Among 9 crystals that contain hafnium, we calculate the formation energy of one candidate at a time with PBE+D3(BJ) in VASP, looking for one within 0.030 eV/atom of -1.269 eV/atom.

We can start from earlier results, which give the following values of mean nearest-neighbour distance for the candidates.

| candidate | structure | mean nearest-neighbour distance (Å) |
|---|---|---|
| ZrHfTa2Te8 | P2/m | 2.83 |
| HfPt2Se5S | Cm | 2.51 |
| HfSnS4 | C2/m | 2.55 |
| HfVS4 | P2/c | 2.40 |
| Hf2BrN2Cl | R3m | 2.34 |
| Hf3WS8 | Imm2 | 2.47 |
| Hf3V2Te10 | P-3m1 | 2.80 |
| ZrHf2VSe8 | P-3m1 | 2.63 |
| HfSn2SeS5 | Cm | 2.57 |

Past results for crystals that contain hafnium point the way, since a larger mean nearest-neighbour distance in these crystals has mostly come with a higher formation energy.

The search begins with Hf2BrN2Cl, giving -1.931 eV/atom. Since the value falls short, we look for a larger mean nearest-neighbour distance and choose HfSn2SeS5, with 2.57 Å. Its result is -0.845 eV/atom. A linear estimate from the last two results points to a mean nearest-neighbour distance near 2.48 Å. Of those still untested, Hf3WS8 is closest at 2.47 Å, and it comes out at -1.275 eV/atom. That matches the target of -1.269 eV/atom, so this crystal is the one the search was after.